The aim here is to find the thickness of a film with (11-20) faces at which NbMoN2 (P-6m2) has a density of states near the Fermi level of 0.498 states/eV per atom, give or take 0.010 states/eV per atom, using calculations with AM05 in SIESTA. The structures used here come from an earlier relaxation with PBE, a different method from the one used for the values. The choice is limited, as the calculations can be carried out only at 4.4, 5.9, 7.4 and 8.9 Å.

A first calculation at 7.4 Å comes out at 0.437 states/eV per atom. So far the value is too low, and with a single run there is no telling which direction helps. At 8.9 Å, the second run gives 0.436 states/eV per atom. The last step went the wrong way, so the next run is at 4.4 Å, on the other side. It gives 0.719 states/eV per atom. With the target caught between the runs at 4.4 Å and 7.4 Å, the natural next step is 5.9 Å, between the two, which yields 0.502 states/eV per atom. That is within the tolerance, so the search stops here.